### Screening fluorine interstitials in crystals that contain arsenic for a target defect formation energy

Calculations with PET-MAD-S 1.6 in UPET 0.3.1 are run on one candidate at a time to find which of 11 fluorine interstitials in crystals that contain arsenic has a defect formation energy of −1.413 eV, within 0.080 eV.

The maximum shift of a host atom of each candidate, from earlier calculations, is listed below.

```
candidate   crystal structure                                                                   defect  max. shift of a host atom (Å)
Ga2SbAs                 P-4m2                                         F interstitial, cell of 33 atoms                          0.105
In4AsN3                 P-43m                                         F interstitial, cell of 33 atoms                          0.079
GaAs                    I-4m2  F interstitial, +1% biaxial strain in the (001) plane, cell of 33 atoms                          0.069
GaAlAs2                   R3m                                         F interstitial, cell of 29 atoms                          0.276
Al8Sb4As3P                 C2                                         F interstitial, cell of 33 atoms                          0.354
Al5GaAs5P                  Pm                                         F interstitial, cell of 25 atoms                          0.300
ScAs                rock salt                                         F interstitial, cell of 33 atoms                          0.254
Ga2InAs3                 P3m1                                         F interstitial, cell of 25 atoms                          0.178
SrAgAs               P6_3/mmc                                         F interstitial, cell of 25 atoms                          0.745
BaCuAs               P6_3/mmc                                         F interstitial, cell of 25 atoms                          0.367
In4As3P                  Pmm2                                         F interstitial, cell of 33 atoms                          0.190
```

In fluorine interstitials in crystals that contain arsenic, as earlier results show, a lower defect formation energy mostly accompanies a larger maximum shift of a host atom. The search uses this as a guide.

Candidate one is the F interstitial in Al5GaAs5P: −2.646 eV.

The last result is too low, so a crystal with a smaller maximum shift of a host atom comes next: the F interstitial in GaAs, at 0.069 Å. It gives −1.362 eV.

That matches the target of −1.413 eV within the tolerance, so this is the crystal looked for, found after two runs.